**Finding the strain along [0001] under uniaxial stress that gives WMoN2 (P6_3/mmc) a chosen transverse strain**

Which strain along [0001] under uniaxial stress gives WMoN2 (P6_3/mmc) a transverse strain of 0.400 %? The tolerance is 0.040 %. Runs with PBEsol in VASP 6.6.1 settle this. Runs are available only at the following settings: -1.5, -0.75, +0.75 and +1.5 %.

Run one is at -0.75 %. It gives 0.201 %. It is known that a crystal that is stretched in one direction usually shrinks across it. The value reached so far is too low. The next run therefore uses -1.5 %. Its result is 0.413 %. The tolerance is met. The search is complete after two runs.